Here we search for the biaxial strain in the (111) plane that gives MgTe2 (Pa-3) a mean nearest-neighbour distance of 2.8581 Å, to within 0.0009 Å. The calculations are done with PBE, using VASP. To answer this, we work with a short list of settings: -1.5, -0.75, 0, +0.75 and +1.5 %. No other settings can be used for the runs.

As a starting point we choose 0 %, and the calculation gives 2.8515 Å. The value so far is too low. We know that stretching a crystal usually moves its atoms apart, so the next setting should lie on the side this points to. We try +1.5 %, which gives 2.8605 Å. The last two runs define a straight line, and that line reaches the target near +1.10 %. The closest setting on offer is +0.75 %. It gives 2.8559 Å. Between +0.75 % and +1.5 % there is no further setting to try, and the target of 2.8581 Å falls between their results. Since neither lies within the tolerance, no setting matches. Of the two, +0.75 % comes closest, giving 2.8559 Å. Joining the two results by a straight line, we would reach the target at about +1.11 %.